The question here is at which biaxial strain in the (0001) plane the mean nearest-neighbour distance of In3Ag7 (P3m1) comes to 2.902 Å, to within 0.001 Å. Calculations with PBE+D3(BJ) in GPAW 26.7.0 are used to find it. We are restricted here to a fixed set of settings, namely -2.25, -1.5, -0.75 and 0 %.

The first run, at 0 %, gives 2.911 Å. The result is too high. Physics helps with the next choice here: stretching a crystal usually moves its atoms apart. Following this, we move to −1.5 %, which gives 2.906 Å. A straight line through the last two runs reaches the target at about −2.70 %. The nearest setting available is −2.25 %, which gives 2.902 Å. The run at −2.25 % gives 2.902 Å, close enough to 2.902 Å, and the search ends after three runs.